The task was to set the share of O replaced by N so that CaRhO3 (Cmcm) had a lattice parameter b of 9.904 Å, within 0.009 Å. Calculations with SevenNet-0 in SevenNet answered it. The answer had to come from runs at 0, 5.56, 8.33 and 16.67 %. Those were the only settings allowed.

A first run at 16.67 % came out at 10.032 Å. The first run sat at the edge of the available settings, and its value came out too high. That left one side to search. 5.56 % came next and gave 9.905 Å. With 9.905 Å at 5.56 %, the target was met. In total we made two runs.